The goal is a band gap of 1.003 eV for InBiSe3 (single layer), within 0.008 eV, by adjusting the biaxial strain in its plane. The runs below were done with WC in FLEUR. Before these calculations, the structures had been relaxed with a different method, PBEsol. Of all the settings one might want, only 0, +0.75, +1.5 and +3 % can actually be computed.

The first calculation is at 0 % and yields 1.088 eV.

At an end of the range, the first value was too high. There is nothing further out to try, so the search steps inward to +1.5 %, where the value is 1.008 eV. That counts as a match for the target, and the search is finished after two runs.